For ZrTiGe2 (Amm2), the Fermi velocity depends on the strain along [100] under uniaxial stress. The aim is to find the setting that gives 3.676 ×10⁵ m/s within a tolerance of 0.007 ×10⁵ m/s, and PBE calculations in GPAW are used for this. The settings at which a calculation may be performed are restricted to -1.5, -0.75, 0, +0.75 and +1.5 %.

A starting value of 3.660 ×10⁵ m/s is obtained at 0 %. The value falls short of the target, but one run does not show which way to go. A further run at +1.5 % is made, and 3.498 ×10⁵ m/s is obtained. A step in the opposite direction is required, and so −0.75 % is chosen. It yields 3.696 ×10⁵ m/s. Between −0.75 % and 0 %, which are neighbours among the available settings, the result passes through 3.676 ×10⁵ m/s. Neither value is within the tolerance, however. The setting 0 % comes closest, giving 3.660 ×10⁵ m/s. If a straight line is drawn between the two results, the target is met at about −0.33 %.